The task is to find the biaxial strain in the (001) plane giving LaY5O9 (Cm) a volume per atom of 13.86 Å³, to within 0.02 Å³. Runs are done with PET-OMAD-S in UPET. Calculations can be run at -0.8, 0, +0.8 and +1.6 % and at no other settings.

The first run, at 0 %, gives 14.00 Å³. The value so far is too high. Since stretching a crystal usually gives it more volume, the next run used -0.8 %, which gave 13.86 Å³. The target, 13.86 Å³, is met within tolerance. Search complete.